### Finding the biaxial strain in the (010) plane that gives Zr2SiGeO8 (Pmmm) a chosen mean nearest-neighbour distance

Calculations with PBEsol in Quantum ESPRESSO 7.5 are used to find out at which biaxial strain in the (010) plane the mean nearest-neighbour distance of Zr2SiGeO8 (Pmmm) equals 1.9142 Å, within 0.0010 Å. Only the following settings are available for runs: -1.5, -1, -0.5 and 0 %.

At 0 %, the starting point, the result is 1.9229 Å. Because stretching a crystal usually moves its atoms apart, a result that is too high points toward -0.5 %. Running at -0.5 %, we obtain 1.9175 Å.

Drawing a straight line through the last two results, we expect the target near -0.81 %. We run at -1 %, the closest setting available, and obtain 1.9121 Å. No setting meets the target of 1.9142 Å. Its value lies between the results for the neighbouring settings -1 % and -0.5 %, but both miss the tolerance. The nearer one is -1 %, which gives 1.9121 Å. Interpolating linearly between them, the target would be reached at about -0.81 %.